Here the biaxial strain in the (0001) plane serves as the setting to be tuned. The goal is a strain normal to the plane of 0.094 % for SiSe2 (P3_121), within 0.020 %, as calculated with PBEsol in GPAW. Runs could be carried out at -1, -0.5, +0.5 and +1 % and at no other setting.

A first calculation is made at +0.5 %. It yields -0.099 %. The last result was too low. The correction follows from the fact that a crystal that is stretched in a plane usually gets thinner across it. The next run was made at -0.5 %. This gave 0.098 %.

The result meets the target of 0.094 % within the tolerance. No further run is needed, and the search ends after two runs. Between the runs, the value 0.094 % is crossed at about -0.480 %, according to interpolation.